We have 14 crystals that contain nitrogen and want one whose effective hole mass is 1.43 mₑ, give or take 0.04 mₑ. The effective hole mass is calculated with PBE in SIESTA, one candidate at a time. Before these calculations, we relaxed all structures with PBEsol.

We already have the minimum direct gap for all candidates from earlier work, as follows.

| candidate | minimum direct gap (eV) |
|---|---|
| YSc2GaN4 (I-4m2) | 0.590 |
| Li4ScNbN4 (P2/m) | 0.999 |
| Y4Sc3InN8 (P2/m) | 0.375 |
| Al3GaIn2N6 (Cm) | 1.846 |
| YSc3InN5 (Cm) | 1.283 |
| Al5In3N8 (Cm) | 1.814 |
| Sc3Al2InN6 (P3m1) | 1.388 |
| YSc2Ga3N6 (Cm) | 1.123 |
| YAl6GaN8 (C2/m) | 2.827 |
| ScGaN2 (P3m1) | 2.345 |
| ScAlInN3 (I4mm) | 0.953 |
| RbTiCuN2 (P-4m2) | 1.264 |
| Sc5AlIn2N8 (P2) | 1.314 |
| HfSi4GeN8 (Pm) | 2.873 |

Previous calculations on crystals that contain nitrogen show a pattern: where the minimum direct gap is larger, the effective hole mass is mostly larger as well. This steers our choice.

1. First up is Sc3Al2InN6, with an effective hole mass of 0.54 mₑ.
2. The value is too low, so we went for YAl6GaN8, which has a larger minimum direct gap of 2.827 eV. It gives 0.52 mₑ.
3. The result for YAl6GaN8 moved away from the target, against the rule of thumb, so the minimum direct gap is not all that matters. We carry on with the search. To bring the value up to the target, we chose a crystal with a larger minimum direct gap, namely HfSi4GeN8 at 2.873 eV. The result is 1.43 mₑ.

So this is the crystal we were looking for, and the search ends after three runs.